Among 9 elemental crystals, I looked for one with an electron mean free path at 300 K of 10.3 nm, within 1.0 nm, calculating one at a time with PBEsol in the unnamed code. I have listed the Fermi velocity for every candidate below, as known from earlier calculations.

| candidate | structure | mean Fermi velocity (×10⁵ m/s) |
|---|---|---|
| Au | R-3m | 12.7 |
| Na | C2/m | 10.0 |
| Rb | bcc | 7.3 |
| Na | fcc | 10.6 |
| Pd | P6_3/mmc | 2.4 |
| Pt | I4/mmm | 6.7 |
| Ag | fcc | 14.2 |
| Pd | fcc | 3.0 |
| Li | fcc | 8.0 |

Among elemental crystals, a higher Fermi velocity has mostly gone with a longer electron mean free path at 300 K in earlier results. That steered which candidate I picked next.

The first candidate was Ag, and its electron mean free path at 300 K came out as 52.5 nm.

That is too high, so the next candidate needed a lower Fermi velocity: Pd (fcc), with 3.0 ×10⁵ m/s. It gave 7.6 nm.

That is too low, so the next candidate needed a higher Fermi velocity: Pt, with 6.7 ×10⁵ m/s. It gave 10.2 nm.

Since this is within the tolerance, this crystal is the answer, found after three runs.